# Crystals of space group R3m: finding a match for a target cohesive energy

We're looking among 9 crystals of space group R3m for one with a cohesive energy of 3.07 eV/atom, to within 0.08 eV/atom. We work through them one by one, using PBEsol in VASP. The structures themselves were relaxed beforehand with HSE06+D3. What we do know up front is the mean atomic mass of every candidate:

| candidate | mean atomic mass (u) |
|---|---|
| AuCN | 74 |
| InBiS3 | 84 |
| CuCN | 30 |
| InBiSe3 | 112 |
| CSO | 20 |
| AgCN | 45 |
| InBiTe3 | 141 |
| TeCO | 52 |
| SeCO | 36 |

Here's a helpful pattern: among crystals of space group R3m, the mean atomic mass and the cohesive energy tend to move in opposite directions. A higher mean atomic mass mostly means a lower cohesive energy.

The first candidate is CSO, which gives 5.48 eV/atom. The value being too high, the search turns to InBiSe3, which has a higher mean atomic mass (112 u). Its calculated value is 3.36 eV/atom. Too high. Next is InBiTe3, whose mean atomic mass is higher at 141 u, and it gives 3.04 eV/atom. This one meets the target of 3.07 eV/atom within the tolerance, which makes it the crystal we were after.